We look for the strain along [100] under uniaxial stress that gives Si8Ge3C (Cm) a volume per atom of 19.54 Å³, within 0.02 Å³, using r2SCAN calculations in VASP 6.6.1. For this exercise, the available settings are limited to -4.5, -3, -1.5 and 0 %.

The search begins at -1.5 %, which gives 19.70 Å³. So far the result is too high, and it is known that stretching a crystal usually gives it more volume. The search therefore continues with -4.5 % and obtains 19.39 Å³. The last two runs, joined by a straight line, point to about -3.0 %. At -3 %, the nearest setting available, the result is 19.55 Å³. Since this is within the tolerance, no further runs are needed. In total the search took three runs.